We seek the biaxial strain in the (001) plane at which the volume per atom of TlCuTe2 (I-42d) reaches 31.33 Å³ within 0.02 Å³, using calculations with HSE06 in the unnamed plane-wave code. The accessible settings are limited to -1.5, -1, -0.5 and 0 %.

Starting at -1 %, the result is 31.21 Å³.

The current value is too low, and stretching a crystal usually gives it more volume. Accordingly, -0.5 % is tried next and yields 31.34 Å³. The result matches the target of 31.33 Å³ within tolerance, and no further runs are needed.